The question is which of 12 crystals that contain phosphorus has a bulk modulus of 224 GPa, to within 3 GPa. Candidates are calculated one after the other with PBEsol in the unnamed plane-wave code. For each candidate, earlier calculations provide the volume per atom. They are summarised below.

```
candidate,volume per atom (Å³)
Al2Ga4P3N3 (P3m1),15.140
Ba2Na3SrP3 (Amm2),26.550
GaPSe2S2 (C2),23.772
Ga3Sb2P (Imm2),25.411
Al3Ga2InAs5P (Cm),23.149
Mo2SiP (P-6m2),14.328
Al2Ga2InP5 (Imm2),21.233
GaBP2 (R3m),15.627
Zn2SiSnP4 (I-4),20.431
AlGaBiP (P3m1),25.437
Al3BAsP3 (Pmm2),18.582
AgBiPCl (Pmn2_1),23.206
```

Earlier work on crystals that contain phosphorus links the volume per atom to the bulk modulus inversely. Where the volume per atom is larger, the bulk modulus mostly falls. This guides the selection.

First, GaBP2 is examined. Its bulk modulus is 111 GPa. The result is below the target. Moving to a smaller volume per atom leads to Mo2SiP, whose volume per atom is 14.328 Å³. The calculation gives 225 GPa. It meets the target of 224 GPa within the tolerance. The search ends after two runs.